The aim is to find the thickness of a hydrogen-capped film with (110) faces that brings the band gap of C (diamond) to 2.09 eV, to within 0.02 eV. Calculations use PBEsol in Quantum ESPRESSO. The available settings are 5, 10.1, 15.1 and 20.1 Å, and runs are limited to these.

At 5 Å, the first result is 2.35 eV. Starting from an extreme setting left just one direction open once the first value proved too high. Next in line is 10.1 Å, which yields 2.10 eV. That is close enough to the target of 2.09 eV, and the search stops here.